Selecting one of the crystals of four elements by its minimum direct gap

Which of 13 crystals of four elements reaches a minimum direct gap of 1.321 eV, within 0.060 eV? To answer this, I computed the minimum direct gap of one candidate at a time with PBEsol in CP2K. For the geometries, I used structures relaxed beforehand with a different method, PBE+D3(BJ).

The candidates and their known mean atomic masses are shown in the table below.

| candidate | structure | mean atomic mass (u) |
|---|---|---|
| Y4TeSeO4 | C2/m | 62.6 |
| LaNbBr2N2 | Pmm2 | 69.9 |
| WMoSe2S2 | P3m1 | 83.6 |
| WMoSe2S2 | P-6m2 | 83.6 |
| WMoTe2S2 | Cm | 99.9 |
| WMoSeS3 | P3m1 | 75.8 |
| HfSnSe2S2 | P3m1 | 86.5 |
| Mo2TeSe2S | P-3m1 | 84.9 |
| ZrHfN2Cl2 | R3m | 61.4 |
| LuScBr2O2 | P4mm | 68.6 |
| Zr2Hf2SnS10 | P-3m1 | 65.2 |
| W2Mo2Se7S | Cm | 95.4 |
| W2Mo2Se5S3 | P3m1 | 87.6 |

Earlier results for crystals of four elements show that those with a higher mean atomic mass mostly have a smaller minimum direct gap. I used this trend to guide the choice of candidates.

I started the search with Y4TeSeO4, whose minimum direct gap came out as 1.525 eV. That is too high. Moving to a higher mean atomic mass, I calculated Zr2Hf2SnS10, whose mean atomic mass is 65.2 u, and found 1.419 eV. A linear estimate from the last two results places the target near a mean atomic mass of 67.6 u. The nearest remaining candidate is LuScBr2O2, with 68.6 u, which gave 3.750 eV. For LuScBr2O2 the value moved away from the target rather than toward it. The mean atomic mass therefore does not account for everything, but I kept using it as a guide. Since the result is above the target, the next candidate was WMoTe2S2, with a higher mean atomic mass of 99.9 u. This gave 1.191 eV. Drawing a straight line through the two most recent points, I expect the target at a mean atomic mass of roughly 98.3 u. I therefore calculated W2Mo2Se7S, whose mean atomic mass of 95.4 u is the closest left, and obtained 1.192 eV. The result lies below the target, which calls for a lower mean atomic mass. I took HfSnSe2S2, at 86.5 u, and its calculation gave 1.304 eV. This matches the target of 1.321 eV within the tolerance, so the search ended here after six runs.